The aim is to find the biaxial strain in the (0001) plane at which the density of In2TeSe (P-6m2) reaches 5.56 g/cm³, to within 0.01 g/cm³. This is determined from calculations with LDA in CP2K 2026.2. Runs can be carried out at 0, +1.5, +3 and +4.5 %, and nowhere in between.

At +1.5 %, the first calculation gives 5.66 g/cm³.

At this stage the result is too high. It is known that stretching a crystal usually lowers its density, so the search moved to +3 %, which gave 5.56 g/cm³. This meets the target within the tolerance, so the search is complete after two runs.